We search 13 crystals of space group I-42d for a Debye temperature of 308.8 K, within 30.0 K, calculating one candidate at a time with LDA in SIESTA.

Here is the mean nearest-neighbour distance for each candidate, taken from earlier calculations.

| candidate | mean nearest-neighbour distance (Å) |
|---|---|
| MgCdTe2 | 2.759 |
| AlAuTe2 | 2.643 |
| CO2 | 1.390 |
| AgInTe2 | 2.732 |
| AlAgTe2 | 2.640 |
| InAgSe2 | 2.597 |
| GaAuTe2 | 2.653 |
| TlCuTe2 | 2.629 |
| MgSiN2 | 1.830 |
| MgSiAs2 | 2.413 |
| AgGaS2 | 2.334 |
| ZnGeAs2 | 2.436 |
| GaAgTe2 | 2.647 |

Among crystals of space group I-42d, a larger mean nearest-neighbour distance mostly goes with a lower Debye temperature, judging by earlier results. That guides our choice here.

The first candidate is InAgSe2, which gives 172.3 K. Since we're below the target, we try MgSiAs2, with its smaller mean nearest-neighbour distance of 2.413 Å. It gives 325.0 K. This crystal meets 308.8 K, and we need to look no further.